### Tuning the strain normal to the plane of AlAs (zinc blende) by biaxial strain in the (110) plane

This experiment determines, with PBE in GPAW, the biaxial strain in the (110) plane at which AlAs (zinc blende) has a strain normal to the plane within 0.09 % of −0.82 %. No setting other than -1.6, -0.8, +0.8 and +1.6 % can be used in the runs.

First setting: −1.6 %. Result: 1.01 %.

The current result is too high. It is known that a crystal that is stretched in a plane usually gets thinner across it, so the search moves to −0.8 %, where the value is 0.49 %.

The change was in the right sense but too small. A run further along, at +0.8 %, yields −0.45 %.

The last two runs, joined by a straight line, place the target at about +1.43 %. At +1.6 %, the nearest setting available, the result is −0.87 %.

The value is within the tolerance, which ends the search after four runs.